The pressure required for Sr2TaSnO6 (P4/mmm) to have a density of 6.88 g/cm³, within a tolerance of 0.01 g/cm³, is found through a series of PBE calculations in VASP 6.6.1. Runs can be carried out at 0, 1.5, 3 and 4.5 GPa, and at no other setting.

Starting at 0 GPa, the calculation returns 6.64 g/cm³. It is known that pressure raises the density. As the result so far is too low, the search moves to 3 GPa, where the value is 6.79 g/cm³.

The last two runs, joined by a straight line, point to roughly 4.8 GPa. At 4.5 GPa, the closest setting that can be used, the result is 6.88 g/cm³. This satisfies the tolerance, which concludes the search.